Strain along [111] under uniaxial stress and the volume per atom of SrCa3F8 (Pm-3m)

The aim is to find the strain along [111] under uniaxial stress at which the volume per atom of SrCa3F8 (Pm-3m) reaches 14.033 Å³, within 0.007 Å³. This is determined by calculations with PBEsol in VASP. Runs are restricted to the settings 0, +1, +2 and +3 %.

Starting at 0 %, the calculation gives 13.982 Å³. At this stage the result was too low. It is known that stretching a crystal usually gives it more volume. Accordingly, the search moved to +2 %, where the calculated value was 14.079 Å³. A linear estimate from the last two runs places the target near +1.1 %. The closest available setting is +1 %, which gives 14.030 Å³. This satisfies the tolerance. In total the search comprised three runs.